I wanted to find the biaxial strain in the (001) plane at which the mean nearest-neighbour distance of ZrTiPb2O6 (P4mm) reaches 2.0636 Å, within 0.0010 Å, using SevenNet-l3i5+D3(BJ) calculations in SevenNet 0.13.0. My runs are restricted to a fixed set of settings, namely -3, -2, -1 and 0 %.

At -1 %, the first result was 2.0708 Å. So far the result is too high. It is known that stretching a crystal usually moves its atoms apart. On that basis I continued with -3 %, which gave 2.0572 Å. A straight line through the last two runs reaches the target at about -2.1 %. The nearest available setting is -2 %, which gave 2.0636 Å. The result lies within the tolerance of the target, so no further runs are needed.